This search looks for the biaxial strain in the (100) plane at which ZrHfO4 (P-4m2) has a strain normal to the plane of 2.74 %, within 0.30 %. Each run uses MACE-MPA-0 in MACE 0.3.16. Runs are available only at -3, -1.5, +1.5 and +3 %.

Starting at -1.5 %, the calculation gives 1.37 %. So far the result is too low. Because a crystal that is stretched in a plane usually gets thinner across it, the search moved to -3 %. That run gave 2.82 %. No further runs are needed. The tolerance is met.